Here it is shown how one of 12 crystals of four elements can be found with a maximum atomic spin moment within 0.10 μB of 0.60 μB. Each calculation is made with PBE in CP2K and covers a single candidate. For the relaxation of the crystal structures, which was done before these calculations, PBEsol had been used.

The table below gives the density of states near the Fermi level for each candidate, as obtained in earlier calculations.

| candidate | DOS within 0.2 eV of the Fermi level (states/eV per atom) |
|---|---|
| RuPbTeO3 (Amm2) | 0.481 |
| MnFe2NiB4 (Pm) | 0.385 |
| CrInCoCu (P4mm) | 1.443 |
| LaCrAsO (P4/nmm) | 0.311 |
| BaRu2PbO6 (I-42m) | 1.116 |
| SrFeTeO (Cmcm) | 0.467 |
| CoCu5AgPt (Pmm2) | 0.909 |
| MnSnPN (P3m1) | 0.498 |
| Al5Ni2AgRu (Pmm2) | 0.672 |
| AlFe2BiO6 (C2/m) | 0.300 |
| SrCaRu2O6 (I-42m) | 1.054 |
| KCrCuN2 (P-4m2) | 0.301 |

For crystals of four elements, the density of states near the Fermi level and the maximum atomic spin moment have mostly moved in opposite directions in earlier results: a higher density of states near the Fermi level went with a smaller maximum atomic spin moment. The next candidate is chosen on this basis. The first candidate is SrCaRu2O6, for which a maximum atomic spin moment of 0.00 μB is obtained. This result is too low, so a crystal with a lower density of states near the Fermi level is chosen next: CoCu5AgPt, whose density of states near the Fermi level is 0.909 states/eV per atom. It gives 0.02 μB. A lower density of states near the Fermi level should bring the value up, so Al5Ni2AgRu is chosen, with 0.672 states/eV per atom. Its result is 0.00 μB. The rule of thumb does not hold for Al5Ni2AgRu: its result has moved away from the target. Other factors besides density of states near the Fermi level must play a part, and the search is continued. A lower density of states near the Fermi level should bring the value up, so RuPbTeO3 is chosen, with 0.481 states/eV per atom. Its result is 0.66 μB. This result lies within the tolerance, and the search among the crystals is stopped here after four runs.